Candidate crystals of space group Pm that contain tin for a prescribed bulk modulus

Out of 9 crystals of space group Pm that contain tin, one is sought whose bulk modulus equals 80.9 GPa within 5.0 GPa. The bulk modulus is computed candidate by candidate with GFN1-xTB in tblite 0.8.0. The volume per atom of every candidate is known from earlier calculations. The following table collects these values.

| candidate | volume per atom (Å³) |
|---|---|
| Si5Ge6Sn | 23.8 |
| Si5Sn2Pb | 26.5 |
| Si7SnC8 | 11.5 |
| Si5Ge3SnC3 | 17.2 |
| Si5Ge2Sn | 23.6 |
| TiSi8SnC10 | 11.4 |
| Si5Sn3 | 25.5 |
| Ge6SnPb | 27.2 |
| Si7Sn | 23.0 |

Earlier work on crystals of space group Pm that contain tin links the volume per atom to the bulk modulus inversely. Where the volume per atom is larger, the bulk modulus mostly falls. This guides the selection.

First, Ge6SnPb is examined. Its bulk modulus is 60.6 GPa. The value falls short of the target, so the search moves to a smaller volume per atom. The next candidate, Si5Sn3, has 25.5 Å³. It yields 73.8 GPa. Drawing a straight line through the two latest results gives a volume per atom of roughly 24.6 Å³. Among those left, Si5Ge6Sn lies nearest, at 23.8 Å³. It yields 74.0 GPa. Since the result is too low, a candidate with a smaller volume per atom is chosen. Si7Sn has a volume per atom of 23.0 Å³ and gives 81.3 GPa. This crystal meets the target of 80.9 GPa within the tolerance. Four runs were needed in total.